The search for a given substitution energy among point defects in crystals that contain tungsten

The aim is to identify which of 16 point defects in crystals that contain tungsten has a substitution energy of 0.79 eV, to within 0.10 eV. The substitution energy is calculated with r2SCAN+rVV10 in VASP, one candidate at a time. The following table lists the change in volume per atom of the candidates, taken from earlier calculations.

\begin{tabular}{lrrr}
\hline
candidate & crystal structure & defect & change in volume (\%) \\
\hline
NbWTe3S & P3m1 & As-doped, cell of 24 atoms & -1.4 \\
TaWSe2S2 & P3m1 & I-doped, cell of 24 atoms & 0.1 \\
NbW3Se8 & P-6m2 & I-doped, cell of 36 atoms & 0.8 \\
TaWMo2Se8 & P-6m2 & Bi-doped, cell of 36 atoms & 3.3 \\
Nb2WMoSe8 & Pmm2 & Cl-doped, cell of 24 atoms & -0.6 \\
TaWSe4 & P-6m2 & Mo-doped, cell of 24 atoms & 0.1 \\
WMoTe2Se2 & P3m1 & S-doped, cell of 36 atoms & -0.5 \\
WMo3Te7Se & P3m1 & Cr-doped, cell of 48 atoms & -0.3 \\
WSe2 & P6\_3/mmc & Cr-doped, cell of 24 atoms & -0.9 \\
TaW3Te4Se4 & P3m1 & Sb-doped, cell of 36 atoms & -0.4 \\
WMoTeSe3 & Cm & Sb-doped, cell of 24 atoms & 0.8 \\
WTe2 & P6\_3/mmc & Sn-doped, cell of 24 atoms & -0.6 \\
WSeS & P-6m2 & Cl-doped, cell of 24 atoms & 0.6 \\
WMoTe4 & P-6m2 & I-doped, cell of 24 atoms & 0.2 \\
Nb2WMoS8 & Pmm2 & Ta-doped, cell of 24 atoms & 0.2 \\
WMoSi3Ge & P4mm & Sn-doped, cell of 24 atoms & 2.9 \\
\hline
\end{tabular}

For point defects in crystals that contain tungsten, previous results suggest that the change in volume per atom and the substitution energy tend to rise together: those with a larger change in volume per atom mostly have a higher substitution energy. This serves as a guide in the present search. For I-doped NbW3Se8, the first crystal considered, the substitution energy comes out as 1.71 eV. Since the result exceeds the target, the next candidate is chosen with a smaller change in volume per atom. This is I-doped TaWSe2S2, with a change in volume per atom of 0.1 %, and its calculation yields 1.32 eV. The straight line defined by the last two results reaches the target at a change in volume per atom of approximately -0.9 %. The next calculation is therefore made for Cr-doped WSe2, whose change in volume per atom of -0.9 % is closest, and gives 0.71 eV. With this result, the crystal sought has been found, the target of 0.79 eV having been met after three runs.